We have 11 crystals that contain yttrium and want one whose minimum direct gap is 2.76 eV, give or take 0.09 eV. The minimum direct gap is calculated with PW91 in VASP, one candidate at a time. All geometries come from an earlier relaxation with PBE.

The mean atomic mass is already known for every candidate and is listed below.

<table>
<tr><th>candidate</th><th>mean atomic mass (u)</th></tr>
<tr><td>Y2TaAsO8 (Cm)</td><td>46.81</td></tr>
<tr><td>YAl2InO6 (R32)</td><td>35.37</td></tr>
<tr><td>YAlO3 (Imma)</td><td>32.78</td></tr>
<tr><td>YAlO3 (cubic perovskite)</td><td>32.78</td></tr>
<tr><td>LuYGa2O6 (P4/mmm)</td><td>49.93</td></tr>
<tr><td>LuYSc2O6 (P4/mmm)</td><td>44.98</td></tr>
<tr><td>LuYO3 (I4/mcm)</td><td>62.37</td></tr>
<tr><td>YAlO3 (I4/mcm)</td><td>32.78</td></tr>
<tr><td>YAlO3 (R-3c)</td><td>32.78</td></tr>
<tr><td>CsYSO (Pmm2)</td><td>67.47</td></tr>
<tr><td>LuYAl2O6 (P4/mmm)</td><td>41.38</td></tr>
</table>

We lean on earlier results for crystals that contain yttrium, in which a higher mean atomic mass mostly goes together with a smaller minimum direct gap.

Our first calculation, for LuYGa2O6, gives 3.01 eV. Too high. Going to a higher mean atomic mass, we tried LuYO3 (62.37 u) and got 2.71 eV. That matches the target of 2.76 eV, so this crystal is our answer and the search is done.